## Ti2TaNbSi8 (Pm): adjusting biaxial strain in the (001) plane to reach a required density

The task is to find the biaxial strain in the (001) plane at which Ti2TaNbSi8 (Pm) has a density of 5.548 g/cm³, to within 0.005 g/cm³. Calculations with PET-OMat-S, run in UPET, are used for this. The setting can take only the values 0, +0.5, +1 and +1.5 %, and each run uses one of these.

We begin at 0 %, which yields 5.585 g/cm³.

Result so far: too high. Physical basis for the next step: stretching a crystal usually lowers its density. Next setting: +0.5 %, giving 5.551 g/cm³. The target is reached within the tolerance after two runs, and the search ends here.